At what biaxial strain in the (100) plane does the mean nearest-neighbour distance of MgWO4 (P2/c) reach 1.887 Å, to within 0.001 Å? Calculations with AM05 in SIESTA 5.4.2 answer the question. Any answer has to come from a short list, since runs are available at -0.8, 0, +0.8 and +1.6 % and nowhere in between.

We begin at -0.8 %, which yields 1.882 Å. At this point the value is too low. It is well established that stretching a crystal usually moves its atoms apart, so 0 % is the sensible next step. It gives 1.885 Å. A linear estimate from the last two runs points to roughly +0.53 %, so the next run is at +0.8 %, the nearest available, giving 1.888 Å. The search is over: the run at +0.8 % gives 1.888 Å, which meets the target of 1.887 Å. It took three runs.